The question is which of 10 crystals that contain gallium has a minimum direct gap of 1.69 eV, within 0.10 eV. It is answered by calculating the minimum direct gap of the candidates one by one, with PBEsol in Quantum ESPRESSO.

The table below gives the known mean atomic mass of all candidates.

| candidate | structure | mean atomic mass (u) |
|---|---|---|
| YGa2InN4 | P2/m | 50 |
| ScAl3Ga2N6 | C2/m | 29 |
| Al2GaBN4 | Cm | 24 |
| Ga3In4AsP6 | R3m | 66 |
| ZnGa2SnN4 | Pm | 47 |
| Ga2S3 | Imm2 | 47 |
| YGa2InN4 | P-42m | 50 |
| ScGa2N3 | Immm | 38 |
| Ga2PN | Pmc2_1 | 46 |
| GaBSeO2 | Ima2 | 38 |

For crystals that contain gallium, the mean atomic mass and the minimum direct gap have mostly moved in opposite directions in earlier results: a higher mean atomic mass went with a smaller minimum direct gap. The next candidate is chosen on this basis.

1. First, ZnGa2SnN4 is calculated, and a value of 0.25 eV is found.
2. A lower mean atomic mass should bring the value up, so ScAl3Ga2N6 is chosen, with 29 u. Its result is 2.96 eV.
3. A higher mean atomic mass should bring the value down, so Ga2PN is chosen, with 46 u. Its result is 0.20 eV.
4. The value is too low. The next candidate is therefore ScGa2N3, whose mean atomic mass of 38 u is lower, and 1.77 eV is found for it.

The target, 1.69 eV, is met within the tolerance, so the search ends with this crystal after four runs.